We sought the share of B replaced by C at which the density of LuYIr6B4 (P6/mmm) reaches 15.340 g/cm³ within 0.030 g/cm³, using SevenNet-l3i5 calculations in SevenNet. Calculations are available only at the following settings: 0, 25, 50, 75 and 100 %.

The first run, at 0 %, gives 14.923 g/cm³. A value below the target at the limiting setting restricted the search to the settings on the opposite side. Accordingly, 25 % was chosen for the second run, and it gave 15.056 g/cm³. Drawing a straight line through the two most recent runs gives an estimate of about 78 %. The nearest setting available is 75 %, which yields 15.354 g/cm³. The result is within the tolerance, so no further runs were required.